Which of the 9 crystals with the zinc-blende structure has a longitudinal speed of sound of 3.4 km/s? A result within 0.1 km/s is accepted, and the longitudinal speed of sound is obtained for each candidate separately from PBE calculations in Quantum ESPRESSO. The search is guided by the mean atomic mass, which is known for each candidate and given in the table below.

| candidate | mean atomic mass (u) |
|---|---|
| CdSe | 95.7 |
| CdO | 64.2 |
| CdS | 72.2 |
| ZnSe | 72.2 |
| InSb | 118.3 |
| TiC | 29.9 |
| SnC | 65.4 |
| BeSe | 44.0 |
| MgS | 28.2 |

For crystals with the zinc-blende structure, earlier results indicate that the longitudinal speed of sound is mostly lower where the mean atomic mass is higher. This trend is used in choosing the next candidate.

The search is begun with TiC, for which 7.6 km/s is obtained. Since the result exceeds the target, the next candidate should have a higher mean atomic mass. InSb is chosen (118.3 u), and 3.4 km/s is obtained. This crystal meets the target within the tolerance, and no further candidates are examined after two runs.